Using TASK in GPAW, I searched for the biaxial strain in the (001) plane at which ZnO2 (Pa-3) has a band gap of 3.47 eV, to within 0.01 eV. The crystal structures were relaxed beforehand with r2SCAN, not with the method used here. The available runs cover -4.5, -3, -1.5 and 0 % and nothing in between.

The run at −4.5 % comes out at 3.23 eV. My first run used a setting at one end of the available range, and the value came out too low. That left only the settings on one side. I ran −1.5 % next, and it gave 3.40 eV. From a straight line through the last two runs I expect the target near −0.3 %, so I go to 0 %, the closest available. The result is 3.47 eV. That is close enough, so no further runs were needed.